The pressure needed for a given lattice parameter c of Si2SnC (Pmm2)

The aim is a lattice parameter c of 7.13 Å for Si2SnC (Pmm2), within 0.02 Å, by changing the pressure. Each setting was calculated with PBEsol, using VASP. One thing to be aware of is that the setting cannot be varied freely. Runs are possible at 0, 1.5, 3 and 4.5 GPa and at no other values.

I started at 0 GPa, which gives 7.42 Å. The current result is too high, and pressure usually shortens the lattice parameters. Putting those two together, the next setting to try was 1.5 GPa. It gave 7.26 Å. If the value changed linearly, the target would be reached near 2.7 GPa. So the next run is at 3 GPa, the nearest setting available, giving 7.14 Å. That is close enough to 7.13 Å, so no further runs were needed.